To find the biaxial strain in the (0001) plane that brings the band gap of Ga2SeS (P6_3mc) to 0.88 eV (within 0.02 eV), I ran a series of PBE+D3(BJ) calculations with VASP. For this one, runs can be done at -0.75, 0, +0.75 and +1.5 % and nowhere in between.

At 0 % the result is 1.20 eV. Too high, but a single run doesn't show the trend. A second run at +0.75 % gives 1.04 eV. From the last two results, a straight line hits the target at roughly +1.50 %. The nearest setting, +1.5 %, gives 0.88 eV. That is within the tolerance, so the search stops here.